**Search among crystals that contain oxygen for a target mean nearest-neighbour distance**

The task is to find which of 16 crystals that contain oxygen has a mean nearest-neighbour distance of 1.850 Å, within 0.020 Å. The mean nearest-neighbour distance is calculated for one candidate at a time with PET-MAD-S 1.6+D3(BJ) in UPET.

The table below gives the mean atomic mass for each candidate.

| candidate | mean atomic mass (u) |
|---|---|
| Sr2AlSbO6 (Fm-3m) | 42.0 |
| TaNO (C2/m) | 70.3 |
| LiMoBiO6 (Imma) | 45.3 |
| La2O3 (Pbcn) | 65.2 |
| NiO2 (CdI2 type) | 30.2 |
| AlAsO4 (I-4) | 27.7 |
| ZnCdO2 (Pmn2_1) | 52.4 |
| SnPbO2 (P4/nmm) | 89.5 |
| WMoO4 (P-3m1) | 57.3 |
| BaO (P4/nmm) | 76.7 |
| Hg6Si2O7 (C2/m) | 91.4 |
| In2Ge2O7 (C2/m) | 44.3 |
| SrHfO3 (P4/mbm) | 62.8 |
| K2TaNbO6 (P4mm) | 44.8 |
| Ga2O3 (Pbcn) | 37.5 |
| HfSiO4 (I4_1md) | 45.1 |

Earlier results for crystals that contain oxygen show that those with a higher mean atomic mass mostly have a larger mean nearest-neighbour distance. This guides the choice of candidates.

The first candidate is BaO. Its mean nearest-neighbour distance comes out as 2.585 Å.

The result exceeds the target. The next candidate has a lower mean atomic mass: AlAsO4 (27.7 u), which gives 1.688 Å.

From a straight line through the two most recent results, the target lies at a mean atomic mass of about 36.5 u. The next run is therefore Ga2O3 (mean atomic mass 37.5 u), giving 1.932 Å.

Fitting a straight line to the last two points, the target corresponds to a mean atomic mass near 34.2 u. NiO2, at 30.2 u, is the nearest candidate left and yields 1.857 Å.

With this result the target of 1.850 Å is met. This is the crystal sought.